**Biaxial strain in the (110) plane and the minimum optical phonon frequency of Zn2SeS (P-4m2)**

For Zn2SeS (P-4m2), the question was at which biaxial strain in the (110) plane its minimum optical phonon frequency would equal 59.27 cm⁻¹, within 2.00 cm⁻¹. It was answered with revPBE+D3 calculations run in SIESTA. The settings open to the runs were limited to 0, +0.8, +1.6 and +2.4 %.

The starting point was 0 %, where the value came out as 70.84 cm⁻¹. The value from the first run, made at the edge of the available settings, was too high. This left settings on one side only. +0.8 % came next and gave 58.30 cm⁻¹. Since this lay within the tolerance, the search was complete.